# Selecting a crystal by band gap from crystals that contain zinc

The question here is which of 9 crystals that contain zinc has a band gap of 0.41 eV, within 0.06 eV. I calculated the band gap for one candidate at a time with AM05 in Quantum ESPRESSO 7.5. The geometry of each crystal comes from a prior relaxation with r2SCAN. The mean atomic mass of each candidate is already known and is listed below.

```
candidate   structure  mean atomic mass (u)
ZnBeTeSe         Pmm2                 70.24
MgZn3Cl8         Immm                 42.00
InGaZnO4          R3m                 44.85
ZnSbS            Pnma                 73.07
Zn5TeSeS3        Imm2                 62.97
Zn2BeHg3S6         Cm                 77.83
Zn3CdHgSe5       Imm2                 90.40
MgZnCd2O4        P3m1                 47.31
Zn2CuPd        P4/mmm                 75.18
```

In earlier results for crystals that contain zinc, those with a higher mean atomic mass mostly had a smaller band gap. I relied on this when choosing the next candidate. I began with InGaZnO4, which gave 1.23 eV. This is too high, so I turned to a crystal with a higher mean atomic mass: ZnBeTeSe, whose mean atomic mass is 70.24 u. It gave 1.43 eV. ZnBeTeSe did not follow the expected trend, and its result lies further from the target. Factors other than the mean atomic mass evidently play a part. To bring the value down, I chose Zn3CdHgSe5, whose mean atomic mass is higher at 90.40 u. Its result was 0.39 eV. The calculation for Zn3CdHgSe5 gave 0.39 eV, which meets the target of 0.41 eV.